Of 11 crystals of two elements, the aim was to identify one with an effective electron mass of 0.281 mₑ, to within 0.030 mₑ. The effective electron mass was obtained with PBE in VASP 6.6.1, candidate by candidate.

The table below lists the band gap of the candidates, as obtained in earlier calculations.

| candidate | structure | band gap (eV) |
|---|---|---|
| Al2Te3 | R3 | 0.597 |
| GeSe2 | Fdd2 | 1.460 |
| BP | R-3m | 0.783 |
| VF2 | rutile | 0.780 |
| Y2O3 | Pbcn | 4.326 |
| BiF3 | Fm-3m | 3.956 |
| ZnS | wurtzite | 2.079 |
| Si9Pb | I-4 | 0.497 |
| TiO2 | P6_3/mmc | 3.245 |
| SnO2 | P6_422 | 1.818 |
| Y2O3 | P-3m1 | 4.155 |

Previous results for crystals of two elements indicated that the band gap and the effective electron mass mostly rose together, with a larger band gap usually meaning a larger effective electron mass. This informed the selection.

Starting with Y2O3 (Pbcn), the effective electron mass was found to be 1.218 mₑ. The value exceeded the target, and Si9Pb, whose band gap of 0.497 eV was smaller, was calculated next. It gave 0.269 mₑ. The search therefore ended with this crystal, which came within the tolerance of the target.